This section determines the biaxial strain in the (001) plane at which Mg3Zn2Cd3O8 (Pmm2) attains an effective hole mass of 1.788 mₑ, within 0.040 mₑ, using r2SCAN calculations carried out in VASP. Calculations are available at -3, -1.5, 0 and +1.5 % and at no other settings.

The search opens with a run at -1.5 %, which gives 1.916 mₑ. Too high as it stands, the result leaves open which direction to take, so a second calculation follows at 0 %. It yields 2.139 mₑ. A linear estimate from the last two results puts the target near -2.4 %. The closest setting that can be used is -3 %, where the result is 1.777 mₑ. With this result inside the tolerance, the search stops here, having taken three runs.